The biaxial strain in the (0001) plane that gives TaGe2Sb (R3m) a chosen mean nearest-neighbour distance

This entry finds the biaxial strain in the (0001) plane at which the mean nearest-neighbour distance of TaGe2Sb (R3m) reaches 2.6531 Å, within 0.0020 Å. Calculations with r2SCAN+rVV10 in VASP supply each value. Only the settings 0, +1, +2 and +3 % are available for this search.

The initial setting is 0 %, and the result is 2.6446 Å. So far the result is too low, and stretching a crystal usually moves its atoms apart. The next run therefore uses +2 % and yields 2.6648 Å.

A straight line through the last two runs reaches the target at about +0.8 %. The nearest available setting is +1 %, and it gives 2.6542 Å. This meets the target of 2.6531 Å within the tolerance, so no further run follows.